# Screening of crystals that contain aluminium for extinction coefficient at 193 nm

Among 10 crystals that contain aluminium, a crystal is sought whose extinction coefficient at 193 nm equals 2.3, within 0.1. Each candidate is calculated in turn with PBEsol in VASP.

For each candidate, the band gap is known from earlier calculations and is given here.

| candidate | band gap (eV) |
|---|---|
| NaAl2Ag3B2S8 (C2) | 2.12 |
| AlCuSe2 (P6_3/mmc) | 0.87 |
| Al7InP8 (P-3m1) | 0.00 |
| Na3Al2AgB2S8 (C2) | 2.46 |
| Al2Te3 (I4_1md) | 1.56 |
| AlGa4In3As8 (Pm) | 0.00 |
| Al3GaTe2Se2S2 (P1) | 1.77 |
| TaNbAl2O8 (P2) | 3.31 |
| Mn4Al5Ni (P4/mmm) | 0.00 |
| AlAgSe2 (Amm2) | 0.00 |

Guided by earlier results for crystals that contain aluminium, in which a larger band gap mostly came with a lower extinction coefficient at 193 nm, the search picks its candidates accordingly.

Calculation begins with Al7InP8, which gives 3.0.

This is too high, so a crystal with a larger band gap comes next: Al2Te3, whose band gap is 1.56 eV. It gives 2.2.

In total two runs were needed to find the crystal that was looked for.